This report follows a search among 11 crystals of space group R3m. The target is an effective hole mass of 0.76 mₑ within 0.03 mₑ, and we calculate each candidate with r2SCAN+rVV10 in VASP. All structures have already been relaxed with r2SCAN, and we use them as they are.

Earlier calculations provide the band gap of each candidate, listed below.

| candidate | band gap (eV) |
|---|---|
| Zn3Cd2SeS4 | 1.685 |
| ZrTiPb2O6 | 2.953 |
| TaCu3SeS3 | 1.978 |
| AlB4N5 | 3.428 |
| MgZnSe2 | 2.192 |
| Zn4PbTe4Se | 0.554 |
| CsLuBr2Cl2 | 4.738 |
| Al7As6P | 1.697 |
| GaB4N5 | 2.736 |
| AlGa2In2P5 | 1.162 |
| TiSnPb2O6 | 2.937 |

For crystals of space group R3m, earlier results show that the effective hole mass mostly rises with the band gap, with a larger band gap giving a larger effective hole mass. This steers the search.

1. The first candidate is Zn4PbTe4Se, and its effective hole mass comes out at 0.34 mₑ.
2. To bring the value up, we take Al7As6P, a crystal with a larger band gap of 1.697 eV. The result is 0.29 mₑ.
3. For Al7As6P, the value moves the wrong way despite its band gap. So band gap is not the only factor, and the search continues. We are below the target and move to a larger band gap: TiSnPb2O6, at 2.937 eV, yields 0.77 mₑ.

With this result the crystal matches 0.76 mₑ, and the search stops after three runs.